Goal: find the strain along [001] under uniaxial stress at which the transverse strain of ZrTa2C3 (P2_1/m) reaches −0.23 %, within 0.03 %. We run PBEsol calculations in the unnamed plane-wave code. The setup allows runs at -1, -0.5, +0.5 and +1 % and at no other settings.

We begin with −1 %, which yields 0.26 %.

The current value is too high. Because a crystal that is stretched in one direction usually shrinks across it, the search continues with +0.5 % and gets −0.13 %.

From the last two runs a straight line gives roughly +0.88 %. We take +1 % as the nearest setting. Result: −0.25 %.

This is within the tolerance, so the search stops here.

Here are the runs from this entry, in the order they ran.

\begin{tabular}{lr}
\hline
strain (\%) & transverse strain (\%) \\
\hline
-1 & 0.26 \\
0.5 & -0.13 \\
1 & -0.25 \\
\hline
\end{tabular}